Search over strain along [001] under uniaxial stress for a target uniaxial stress of Ti3PtSi4 (Pm)

The uniaxial stress of Ti3PtSi4 (Pm) should reach -0.70 GPa within 0.10 GPa. The strain along [001] under uniaxial stress is varied to find the point. Method: PBEsol, program: VASP 6.6.1. The choice is limited to -1.5, -0.75, +0.75 and +1.5 %. Runs at other settings are not possible.

The search starts at -1.5 %, which gives -1.42 GPa. More stretching needs more tensile stress. The value so far is too low. So -0.75 % is tried next. It gives -0.71 GPa. This is within the tolerance. The search ends here.